**Finding the strain along the line at right angles to a shortest lattice vector under uniaxial stress that gives GeS (single layer) a chosen electron affinity**

For GeS (single layer), the strain along the line at right angles to a shortest lattice vector under uniaxial stress is sought at which the electron affinity comes to 3.36 eV (within 0.01 eV). The runs use PBEsol in GPAW. The accessible settings are limited to -0.8, 0, +0.8 and +1.6 %.

The first run, at 0 %, gives 3.33 eV. The value is below the target, but one run cannot show the direction. At -0.8 % the result is 3.29 eV. The last two runs give a linear estimate of about +0.60 %. At +0.8 %, the nearest available setting, the result is 3.36 eV. This lies within the tolerance of the target, so no further run is needed. Total: three runs.